Screening crystals that contain tellurium by Young's modulus

This search goes through 12 crystals that contain tellurium one at a time, calculating the Young's modulus with PET-OMAD-S in UPET, until one reaches 78.0 GPa within 2.0 GPa. For each candidate, the volume per atom from earlier calculations is as follows:

```json
[
  {"candidate": "Zn4TeSe3 (P-43m)", "volume per atom (Å³)": 23.744},
  {"candidate": "PdTe (rock salt)", "volume per atom (Å³)": 21.002},
  {"candidate": "ZnCuAgSnTe4 (Aem2)", "volume per atom (Å³)": 29.720},
  {"candidate": "NaMg2AlTe4 (I-42m)", "volume per atom (Å³)": 33.605},
  {"candidate": "GaInTe2 (P4/mmm)", "volume per atom (Å³)": 26.860},
  {"candidate": "Ag2Te (Cmce)", "volume per atom (Å³)": 22.845},
  {"candidate": "Sc2PbTe4 (Pnma)", "volume per atom (Å³)": 29.455},
  {"candidate": "RhTe (rock salt)", "volume per atom (Å³)": 20.001},
  {"candidate": "Cd4Hg4Te3Se4S (R3m)", "volume per atom (Å³)": 30.232},
  {"candidate": "Hg5TeSe4 (I-4m2)", "volume per atom (Å³)": 29.964},
  {"candidate": "ZnPtTeSe (P4/mmm)", "volume per atom (Å³)": 20.016},
  {"candidate": "Li3GaPbTe4 (P-43m)", "volume per atom (Å³)": 30.696}
]
```

Going by earlier results for crystals that contain tellurium, candidates with a larger volume per atom should mostly have a lower Young's modulus, so the choice is made on that basis. For GaInTe2, the first candidate, the Young's modulus is 50.2 GPa. Below the target, hence a smaller volume per atom: PdTe, with 21.002 Å³, gives 77.4 GPa. This is the crystal sought, so the search ends here.